This section searches 13 crystals of four elements for a crystal with an elastic constant C11 of 65.78 GPa, to within 4.00 GPa. Each candidate in turn is calculated in VASP with PBE+D3(BJ).

Earlier calculations give the mean nearest-neighbour distance of each candidate, as listed in the following table.

| candidate | mean nearest-neighbour distance (Å) |
|---|---|
| LaYGeI2 (R3m) | 3.0569 |
| GaSbI3Cl3 (P3) | 2.5989 |
| Zr2BrN2Cl (R3m) | 2.3625 |
| BiSbTe2Se (R3m) | 3.0176 |
| GaIn3Se2S2 (P3m1) | 2.5557 |
| BiAsTe2S (R3m) | 2.8712 |
| BiAsTe2Se (R3m) | 2.9219 |
| BiPTe2Se (R3m) | 2.8655 |
| ZrHfSe3S (P3m1) | 2.6322 |
| V2MoSiO10 (P-4) | 1.6793 |
| In4TeSe2S (P3m1) | 2.6810 |
| Pt2TeSe2S (P3m1) | 2.5325 |
| Al4TeSeS2 (P3m1) | 2.4385 |

In the search that follows, one guide is the trend seen earlier for crystals of four elements: where the mean nearest-neighbour distance is larger, the elastic constant C11 is mostly lower. Calculated first, Al4TeSeS2 has an elastic constant C11 of 95.59 GPa. Being too high, the value points to a larger mean nearest-neighbour distance. Accordingly, ZrHfSe3S (2.6322 Å) is calculated next, giving 120.86 GPa. Here the rule of thumb fails, as the value for ZrHfSe3S has moved away from the target. Other factors besides the mean nearest-neighbour distance must play a part, and further candidates are needed. Since the value exceeds the target, the search moves to BiSbTe2Se, whose mean nearest-neighbour distance of 3.0176 Å is larger. Its result is 82.84 GPa. The result lies above the target. The next candidate therefore has a larger mean nearest-neighbour distance, namely LaYGeI2 at 3.0569 Å, and gives 64.59 GPa. This crystal is the one sought, and the search ends after four runs.